Search over biaxial strain in the (001) plane for a prescribed density of C (diamond)

The biaxial strain in the (001) plane is varied until the density of C (diamond) equals 3.45 g/cm³ to within 0.02 g/cm³. Each run is a calculation with PBEsol in VASP 6.6.1. The set of admissible settings is restricted to -3, -1.5, 0, +1.5 and +3 %.

Starting at -1.5 %, the value obtained is 3.64 g/cm³. At this stage the result is too high. It is known that stretching a crystal usually lowers its density. The search therefore moves to 0 %, where the calculated value is 3.55 g/cm³. From the last two points, a linear estimate puts the target at roughly +1.7 %. Using +1.5 %, the nearest available setting, the calculation gives 3.46 g/cm³. This value agrees with the target of 3.45 g/cm³ within the tolerance, so no further run is required.